The question is which of 11 crystals of four elements reaches a band gap of 0.576 eV, within 0.100 eV. I compute the candidates one by one with PW91 in GPAW 26.7.0. All structures come from an earlier relaxation with PBEsol.

Below, the candidates are listed with their known mean atomic mass.

```
candidate            mean atomic mass (u)
ZnHgTeSe (Pmm2)                       118
NaLiGa2Te4 (I-42m)                     85
Mn4Pb4As3P (Pmm2)                     109
Zn2HgSe2S (I-4m2)                      87
CaHfNi4Si4 (C2/m)                      57
Ba2Mg4Pb3Sb (P-4m2)                   112
Zr2SiGeO8 (P3m1)                       34
GaIn3Cu4O8 (P-3m1)                     50
Co2Ni2Si3Ge (Pm)                       49
CaHf2PbO6 (P4/mmm)                     70
ScGaSi2O7 (C2)                         26
```

My choice was guided by earlier results for crystals of four elements. In these, a higher mean atomic mass mostly comes with a smaller band gap.

CaHf2PbO6 comes first, and its band gap is 3.074 eV. Since the value is above the target, I choose ZnHgTeSe, whose mean atomic mass is higher at 118 u. Its result is 0.000 eV. Drawing a straight line through the last two results, I expect the target at a mean atomic mass of about 109 u. Mn4Pb4As3P, with 109 u, is nearest and gives 0.000 eV. That is too low, so I take a crystal with a lower mean atomic mass next: Zn2HgSe2S, with 87 u. It gives 0.487 eV. It matches the target of 0.576 eV, so the search ends with this crystal.